To find the strain along [100] under uniaxial stress at which the transverse strain of TiS3 (P2_1/m) is 0.20 %, within 0.03 %, I ran a series of calculations with r2SCAN+rVV10 in the unnamed plane-wave code. I should add that I can only run the calculations at -2.4, -1.2, +1.2 and +2.4 % and at nothing in between.

My starting point was -1.2 %, and the result there was 0.14 %. The value so far was too low, and since a crystal that is stretched in one direction usually shrinks across it, the next setting had to lie on the side that corrects this. I chose -2.4 %, which gave 0.28 %. No setting reached the target in the end. -2.4 % and -1.2 % are neighbours among the available settings, and 0.20 % lies between their results, yet neither result falls within the tolerance. The closer of the two is -1.2 %, with 0.14 %, and a straight line between them reaches the target at about -1.7 %.